Calculations with PBEsol in GPAW are used to find the biaxial strain in its plane at which ScSbTe2Se (single layer) has a mean nearest-neighbour distance of 2.874 Å, within 0.002 Å. Runs are possible only at the following settings: -2.4, -1.2, 0, +1.2 and +2.4 %.

The first run, at 0 %, gives 2.866 Å. Because stretching a crystal usually moves its atoms apart, and the value so far is too low, the search was moved to +2.4 %. A value of 2.885 Å was found. A straight line through the last two runs reaches the target at about +1.0 %. The nearest available setting, +1.2 %, gives 2.875 Å. With this, 2.874 Å is reached within the tolerance, and no further setting is tried.